We search 8 crystals of space group I-4m2 for one with a band gap of 6.107 eV within 0.200 eV, calculating the band gap with PBE0@PBE in GPAW 26.7.0 for one candidate at a time. A relaxation with PBEsol provides the crystal structures used here. The table collects the mean atomic mass of the candidates, which we know before starting.

```
candidate	mean atomic mass (u)
ZrHfSiGeO8	42
ZnCd2Te3	112
YTaSi2O8	38
Zr2SiPbO8	45
HfSi2SnO8	40
GaIn2AsP2	73
ZnCd2Se3	88
ZnCd2S3	64
```

Among crystals of space group I-4m2, a higher mean atomic mass mostly goes with a smaller band gap in earlier results. We use this trend to choose the next candidate.

1. For ZnCd2S3, the first candidate, we obtain a band gap of 3.036 eV.
2. Since the result is too low, the next candidate has a lower mean atomic mass. For YTaSi2O8 (38 u), we obtain 6.213 eV.

This crystal therefore matches the target of 6.107 eV, and the search stops after two runs.